Target mean nearest-neighbour distance among crystals that contain tungsten

We search 9 crystals that contain tungsten for a mean nearest-neighbour distance of 2.104 Å within 0.030 Å. The mean nearest-neighbour distance of each candidate is calculated separately with TPSS in VASP.

The candidates and their known mean atomic masses are listed below.

\begin{tabular}{lrr}
\hline
candidate & structure & mean atomic mass (u) \\
\hline
ZrTa4W3C8 & R3m & 91 \\
TiAlPtW & P4mm & 113 \\
ZrWN2 & P-6 & 76 \\
AuW3 & Fm-3m & 187 \\
Ta2W3C2N3 & Pm & 98 \\
NiW3 & Cu3Au type & 153 \\
TiWSi4 & Amm2 & 57 \\
TaWCN & P-6m2 & 98 \\
Ta2WN3 & P-6 & 98 \\
\hline
\end{tabular}

We rely on a trend found in earlier results for crystals that contain tungsten. A higher mean atomic mass there mostly comes with a larger mean nearest-neighbour distance. This trend informs which candidate to try.

For Ta2W3C2N3, the first candidate, the mean nearest-neighbour distance is 2.202 Å. Too high a result calls for a lower mean atomic mass. The candidate ZrTa4W3C8, at 91 u, gives 2.213 Å. Against expectation, the result for ZrTa4W3C8 is further from the target. The mean atomic mass gives only a rough guide. Since the value is too high, ZrWN2 is taken next for its lower mean atomic mass of 76 u. The result is 2.110 Å. The crystal therefore meets the target. No further candidates were examined.